**Volume per atom search among crystals of space group Pm**

Candidates: 9 crystals of space group Pm. Target volume per atom 14.50 Å³ ± 0.60 Å³. One calculation per candidate, r2SCAN, GPAW.

Known mean atomic mass for all candidates:

\begin{tabular}{lr}
\hline
candidate & mean atomic mass (u) \\
\hline
Ta5Pt3Si8 & 107.17 \\
ZnCd2HgTe4 & 125.15 \\
Bi2SbAs5Te6 & 119.99 \\
Nb2Mo2SeS5 & 61.70 \\
Zr3WSi2Ge2 & 82.37 \\
Cu3PS4 & 43.73 \\
Ti3VSi4 & 38.36 \\
Ti3WSi4 & 54.97 \\
Hf2TiSiO8 & 46.74 \\
\hline
\end{tabular}

Earlier results for crystals of space group Pm show that a higher mean atomic mass mostly goes with a larger volume per atom. This guides the choice of candidates here. Run 1, Cu3PS4: volume per atom 17.61 Å³. Above target. The next candidate, Ti3VSi4, has a lower mean atomic mass of 38.36 u and returns 14.34 Å³. This crystal fits. No further candidates checked.